We seek, among 12 crystals of three elements, a crystal whose density equals 4.87 g/cm³ to within 0.20 g/cm³. Each candidate is computed in turn with PET-OMat-S in UPET 0.3.1. Each candidate's mean atomic mass, available beforehand, is tabulated below.

| candidate | structure | mean atomic mass (u) |
|---|---|---|
| Mg2CuGe | F-43m | 46 |
| NaInS2 | R-3m | 50 |
| GaMo2C | P6_3/mmc | 68 |
| TlSbTe2 | R-3m | 145 |
| Al3CoRu2 | Pmmm | 57 |
| Ta2SiGe3 | Amm2 | 101 |
| Ni2RhRu | P3m1 | 80 |
| InPO4 | Pnma | 35 |
| GaC2N | Pmm2 | 27 |
| NbAl10W | P312 | 46 |
| Ga5As3P2 | Imm2 | 64 |
| TiSnO4 | P-42_1m | 38 |

Earlier results for crystals of three elements indicate that those with a higher mean atomic mass mostly have a higher density, which is used to guide the search. First in line is NaInS2, with a density of 3.88 g/cm³. Since the value is too low, Ga5As3P2 is tried next, having a higher mean atomic mass of 64 u. It yields 4.67 g/cm³. This crystal is the one sought, and the search ends after two runs.